The question is at which biaxial strain in the (001) plane the minimum direct gap of La3Y3TaNbO14 (P1) reaches 3.215 eV, within 0.010 eV. Calculations with PBEsol in VASP 6.6.1 answer it. Each run must use one of the settings -1.6, -0.8, 0, +0.8 and +1.6 %.

The first run, at 0 %, gives 3.320 eV. The result is too high. A second point is needed to find the direction. At +0.8 % the value is 3.374 eV. By a linear estimate, the target lies near -1.56 %. The next run uses -1.6 %, which is nearest. It gives 3.222 eV. The tolerance is met. The search is complete after three runs.

Table of runs, in order of calculation:

| strain (%) | minimum direct gap (eV) |
|---|---|
| 0 | 3.320 |
| 0.8 | 3.374 |
| -1.6 | 3.222 |